This search goes through 8 crystals that contain lithium to find one whose density is 5.2 g/cm³, within 0.2 g/cm³. Candidates are run one at a time with r2SCAN in VASP 6.6.1. To guide the choice, here is the mean atomic mass of every candidate, known before the search.

\begin{tabular}{lrr}
\hline
candidate & structure & mean atomic mass (u) \\
\hline
Li3MgGa4 & P-4m2 & 40.5 \\
Na3LiCl4 & P-43m & 27.2 \\
LiTaO3 & Fd-3m & 47.2 \\
LiCu2Si & Heusler & 40.5 \\
LiScGe & P6\_3mc & 41.5 \\
LiLa2MgAg4 & P4/mmm & 92.6 \\
LiAlC & half-Heusler & 15.3 \\
Li6NCl3 & P-3m1 & 16.2 \\
\hline
\end{tabular}

The search is guided by a trend seen in earlier results for crystals that contain lithium. Those with a higher mean atomic mass mostly also have a higher density.

For the first candidate, Na3LiCl4, the calculation gives 1.7 g/cm³.

The target lies above this result, so the search continues with LiLa2MgAg4, which has a higher mean atomic mass of 92.6 u. It yields 6.5 g/cm³.

Since the value is too high, we pick LiScGe, whose mean atomic mass is lower at 41.5 u. The calculation gives 4.0 g/cm³.

Too low, so we choose a higher mean atomic mass. The next candidate is LiTaO3 (47.2 u), which gives 5.7 g/cm³.

The search ends here without a match. Judging from the results so far and the rule that guided the search, the crystal we want should have a mean atomic mass between 41.5 u and 47.2 u, but none of the untried candidates falls in that range. The closest result was that of LiTaO3, at 5.7 g/cm³.